This section determines the pressure for which the minimum direct gap of AlGaSe3 (C2/m) is 1.00 eV within 0.01 eV. All runs use HSE06@PBE in GPAW 26.7.0. The crystal structures had been relaxed with PBE before these calculations. Runs are available at 0, 0.5, 1 and 2 GPa and at no intermediate or further settings.

Starting at 0 GPa, the calculated value is 0.91 eV.

The first run used a setting at one end of the available range, and the result was too low. Only settings on one side are therefore left, and 1 GPa was run next. It gave 1.00 eV. This meets the target within the tolerance. The search stops here, with two runs made in total.